The task here is to pick out, from 10 crystals that contain lead, one with a formation energy of -2.32 eV/atom to within 0.09 eV/atom. The formation energy is calculated one crystal after another, using SevenNet-l3i5 in SevenNet.

Earlier calculations give the volume per atom of every candidate, listed below.

| candidate | volume per atom (Å³) |
|---|---|
| ZrNbPb2O6 (Fm-3m) | 14.41 |
| SiGePb2O8 (Pmmm) | 11.63 |
| Sr2GePbO6 (Fm-3m) | 13.54 |
| GePb2C (R3m) | 26.24 |
| Sn2PbS3 (P-3m1) | 25.64 |
| GePbO2 (Cmc2_1) | 17.13 |
| SrHfTiPbO6 (I-4) | 13.19 |
| ZrTiPb2O6 (P4/mcc) | 13.58 |
| SrCaTi4Pb2O12 (I4/mmm) | 12.25 |
| ZnHgPb6Te8 (P2/m) | 34.53 |

Among crystals that contain lead, a larger volume per atom has mostly gone with a higher formation energy in earlier results, so the search uses that as a guide.

SrHfTiPbO6 goes first and comes out at -2.84 eV/atom. Too low. Going to a larger volume per atom, I picked GePbO2 (17.13 Å³), which gives -1.07 eV/atom. The last two results, joined by a straight line, point to a volume per atom of about 14.35 Å³. Among the candidates left, ZrNbPb2O6 is nearest, with 14.41 Å³, and gives -2.15 eV/atom. A linear estimate from the two most recent results suggests a volume per atom of approximately 13.98 Å³. The nearest remaining candidate is ZrTiPb2O6, with 13.58 Å³, which yields -2.34 eV/atom. That matches the target of -2.32 eV/atom, and the search is done after four runs.